A band gap of 5.942 eV, within 0.200 eV, is sought among 15 crystals of space group P-1. For this purpose, the candidates are calculated individually with GPAW 26.7.0 at the HSE06@PBE level. The geometries were not relaxed in these calculations but had been optimized earlier with PBE.

The candidates are listed below together with their mean atomic masses, which are known in advance.

| candidate | mean atomic mass (u) |
|---|---|
| AlPbH2O2F3 | 36.13 |
| RbSb2S4 | 65.32 |
| BiSbAs2O10 | 45.76 |
| Na4Ta3SbO12 | 47.43 |
| ZnAl3GaCdO8 | 32.60 |
| Bi3AsO7 | 73.99 |
| Pb2B2O5 | 57.34 |
| Ag2CO3 | 45.96 |
| Ca8SbAsP2I4 | 67.93 |
| Li2BiAsF12 | 32.86 |
| Al2SiO5 | 20.26 |
| Hg2B2O5 | 55.87 |
| ZrSiGe2O8 | 32.71 |
| TeSe3O12 | 34.78 |
| RbInBP2HO9 | 27.87 |

In earlier results for crystals of space group P-1, the mean atomic mass and the band gap mostly change in opposite directions. This relation, limited to crystals of space group P-1, served as a guide in the search. A first calculation is performed for Li2BiAsF12 and yields a band gap of 4.916 eV. With the result below the target, Al2SiO5 is selected next for its lower mean atomic mass of 20.26 u. This yields 7.304 eV. Assuming a linear relation between the last two points, the target corresponds to a mean atomic mass of roughly 27.45 u. Among the candidates left, RbInBP2HO9 is closest at 27.87 u, and it yields 5.920 eV. This is within the tolerance of the target, 5.942 eV, and this crystal is therefore identified as the one sought. The search ended after three runs.